The biaxial strain in the (10-10) plane is varied until the calculated in-plane stress of MgMn5Se3S3 (P3m1) comes within 0.200 GPa of -0.872 GPa. All runs use MACE-MPA-0 in MACE 0.3.16. Calculations can be carried out only at the following settings: -3, -1.5, +1.5 and +3 %.

A first calculation at +3 % gives a value of 1.768 GPa. At this stage the result was too high. It is known that more stretching needs more tensile stress. Accordingly, the search moved to -1.5 %, where the calculated value was -0.815 GPa. This satisfies the tolerance. In total the search comprised two runs.